## Search over strain along [110] under uniaxial stress for a target density of PbS (rock salt)

This search looks for the strain along [110] under uniaxial stress at which PbS (rock salt) reaches a density of 7.200 g/cm³, within 0.008 g/cm³. I ran the calculations with rVV10 in the unnamed plane-wave code. My runs are restricted to a fixed set of settings, namely -1.5, 0, +1.5 and +3 %.

Starting point: −1.5 %, result 7.295 g/cm³.
So far the result is too high. It is known that stretching a crystal usually lowers its density. On that basis I continued with +1.5 %, which gave 7.215 g/cm³.
That moved toward the target but fell short. Going further, to +3 %, gave 7.177 g/cm³.
I found no setting that gives 7.200 g/cm³ within the tolerance. The settings +1.5 % and +3 % are adjacent, and their results lie on either side of the target without reaching it. Of the two, +1.5 % comes closest with 7.215 g/cm³. Interpolating linearly, the target would be reached at about +2.1 %.